We look for the biaxial strain in the (100) plane at which HfTiO4 (I-4m2) has a mean nearest-neighbour distance of 1.9974 Å, within 0.0020 Å. All runs use SevenNet-0 in SevenNet 0.13.0. The available settings are limited to -3, -2, -1 and 0 %.

We start at -2 % and obtain 1.9765 Å. So far the result is too low, and stretching a crystal usually moves its atoms apart. The search therefore moves to -1 %, giving 1.9869 Å.

By a straight line through the last two points, the target lies near 0.0 %. At 0 %, the closest available, the result is 1.9981 Å. The result meets the target of 1.9974 Å within tolerance, and the search is complete.

Runs to date, in order of execution:

```
strain (%)	mean nearest-neighbour distance (Å)
-2	1.9765
-1	1.9869
0	1.9981
```